This section searches 11 crystals of three elements for an effective hole mass of 0.99 mₑ within 0.07 mₑ. Each candidate is calculated in turn with PBEsol in GPAW 26.7.0. The crystal structures come from an earlier relaxation with PBE. Earlier calculations give the minimum direct gap of each candidate, as the following table lists.

```
candidate         minimum direct gap (eV)
AlGa2As3 (R3)                         0.5
LiMgP (Pnma)                          1.0
SnSiO4 (P6_3)                         3.0
MgBeSe2 (P6_3mc)                      2.5
ZnGa2O4 (spinel)                      2.4
ZrSn3S8 (R-3m)                        0.7
Sc2ZnO4 (spinel)                      2.9
CsPbI3 (P4/mbm)                       1.5
InB2P3 (R3)                           0.7
HfTiO4 (P2_1/m)                       3.4
GaAlAs2 (P-4m2)                       0.8
```

The choice follows a trend from earlier results for crystals of three elements: where the minimum direct gap is larger, the effective hole mass is mostly larger as well.

Our first calculation, for MgBeSe2, gives an effective hole mass of 0.52 mₑ. Since the result is too low, the next candidate has a larger minimum direct gap. We choose Sc2ZnO4 (2.9 eV) and obtain 0.94 mₑ. The value lies within the tolerance, so this is the crystal in question and no further candidates need checking.